We seek the thickness of a film with (001) faces at which Na3AsS4 (P-42_1c) has an ionisation energy of 5.92 eV (tolerance 0.01 eV). The ionisation energy is calculated with PBE, using VASP 6.6.1. We may carry out runs at 7.2, 10.8, 14.4 and 18 Å and at no intermediate or additional settings.

We start at 10.8 Å and obtain 5.98 eV. Since the result exceeds the target and one run gives no direction, we next try 14.4 Å and obtain 5.94 eV. Right direction, but not far enough. The next run, at 18 Å, gives 5.91 eV. That is close enough to the target, so we stop here.